The target is an effective hole mass of 1.81 mₑ for TiPbO4 (Cmmm), with a tolerance of 0.01 mₑ. We vary the biaxial strain in the (001) plane and compute each setting with PBEsol in GPAW 26.7.0. Before these calculations, we relax the crystal structures with LDA. The setup permits runs at -1.2, 0, +1.2 and +2.4 %. No intermediate or further settings enter the calculation.

At 0 %, the first calculation yields 1.75 mₑ. The result falls short of the target. We test -1.2 % to learn which way the value moves and get 1.71 mₑ. Wrong direction. The next run goes to +2.4 %, on the opposite side, and returns 1.85 mₑ. A linear estimate from the last two runs places the target near +1.4 %. We run at +1.2 %, the closest setting available, and obtain 1.79 mₑ. Neither +1.2 % nor +2.4 % gives a result within the tolerance, although the target of 1.81 mₑ lies between them and no setting exists in between. The closer of the two is +1.2 % with 1.79 mₑ. Drawing a straight line between both results, we estimate +1.6 %.